The question here is which of 11 crystals that contain fluorine has a band gap of 6.17 eV, to within 0.30 eV. I calculated the band gap of the candidates one after another with LDA, using the unnamed plane-wave code. The table below gives the known mean atomic mass of every candidate.

| candidate | mean atomic mass (u) |
|---|---|
| KCdCO3F (P-6m2) | 32.93 |
| K2TiF6 (P-3m1) | 26.67 |
| BaScO2F (P4/mmm) | 46.66 |
| RbMnF3 (cubic perovskite) | 39.48 |
| CsSrF3 (cubic perovskite) | 55.50 |
| BaFI (P4/nmm) | 94.41 |
| MgF2 (Pa-3) | 20.77 |
| LiF (rock salt) | 12.97 |
| BaF2 (fluorite) | 58.44 |
| ScF3 (Pm-3m) | 25.49 |
| LiF (CsCl type) | 12.97 |

I chose candidates using a trend seen in earlier results for crystals that contain fluorine: those with a higher mean atomic mass mostly have a smaller band gap.

The first candidate was MgF2, for which I obtained a band gap of 7.10 eV. With the result too high, I selected K2TiF6, which has a higher mean atomic mass of 26.67 u. It yielded 5.05 eV. A straight line through the last two results puts the target at a mean atomic mass of about 23.45 u. Of the remaining candidates, ScF3 comes closest, at 25.49 u, and it gave 6.36 eV. This matches the target of 6.17 eV within the tolerance, so the search ended here after three runs.